# Si2GeO6 (C222): the strain along [100] under uniaxial stress needed for a target transverse strain

This search finds the strain along [100] under uniaxial stress that gives Si2GeO6 (C222) a transverse strain of 0.347 %, within 0.070 %. Each run is a PBEsol+D3 calculation in SIESTA. The accessible settings are limited to -2, -1, +1 and +2 %.

Starting at −2 %, the value is 0.720 %. The current value is too high, and a crystal that is stretched in one direction usually shrinks across it. This points to +1 % as the next setting. It gives −0.339 %. The linear estimate from the last two runs is about −0.9 %. The closest setting available is −1 %, which gives 0.366 %. This is within the tolerance, so the search ends.